Strain along [100] under uniaxial stress as a route to a target volume per atom in Al4Ga4AsN7 (Pm)

The question here is the strain along [100] under uniaxial stress at which Al4Ga4AsN7 (Pm) attains a volume per atom of 12.549 Å³, within 0.010 Å³, and it is answered by calculations with PBE in VASP. Runs could be performed at -1.6, -0.8, 0, +0.8 and +1.6 % and at no other settings.

At 0 %, the first run yields 12.471 Å³. The value so far was too low. Since stretching a crystal usually gives it more volume, the next run moved to +0.8 %, which gave 12.523 Å³. Going further in the same direction, a run at +1.6 % gives 12.577 Å³. Between +0.8 % and +1.6 %, which are neighbours among the available settings, the target of 12.549 Å³ is crossed, yet both results miss the tolerance. Of these, +0.8 % comes closest at 12.523 Å³. Linear interpolation places the target near +1.19 %.